### Finding the share of Al replaced by Sc that gives Al3GaO6 (R3) a desired formation energy

At which share of Al replaced by Sc does the formation energy of Al3GaO6 (R3) come to -2.7438 eV/atom, within a tolerance of 0.0200 eV/atom? To answer this, a series of SevenNet-0 calculations was run in SevenNet 0.13.0. Calculations are available only at 0, 33.3, 66.7 and 100 %, so the answer can be given only in terms of these settings.

Starting at 66.7 %, the first run returns -2.9808 eV/atom. The result falls short of the target, and because one run gives no indication of direction, a second run at 33.3 % is needed. It returns -2.8417 eV/atom. A linear estimate based on the last two runs puts the target near 10 %. Since the closest setting available is 0 %, the run is made there, with a result of -2.7453 eV/atom. This falls within the tolerance around the target of -2.7438 eV/atom, so the search closes after three runs.